### Strain along [010] under uniaxial stress required for a given mean nearest-neighbour distance of BeSiN2 (Pna2_1)

Calculations with PET-OMAD-S in UPET were used to establish at which strain along [010] under uniaxial stress the mean nearest-neighbour distance of BeSiN2 (Pna2_1) comes to 1.7359 Å, with a tolerance of 0.0005 Å. Of all conceivable settings, runs are possible only at -2.4, -1.6, -0.8 and 0 %.

The search was started at 0 %, where a value of 1.7463 Å was obtained. Because stretching a crystal usually moves its atoms apart, a result that is too high indicates on which side the next setting lies. -1.6 % was therefore run, giving 1.7402 Å. From a straight line through the last two points, the target is expected at approximately -2.73 %, so the nearest available setting, -2.4 %, was used next, giving 1.7360 Å. This lies within the tolerance, and the search was completed.

For reference, the runs described above are tabulated below in order of execution.

| strain (%) | mean nearest-neighbour distance (Å) |
|---|---|
| 0 | 1.7463 |
| -1.6 | 1.7402 |
| -2.4 | 1.7360 |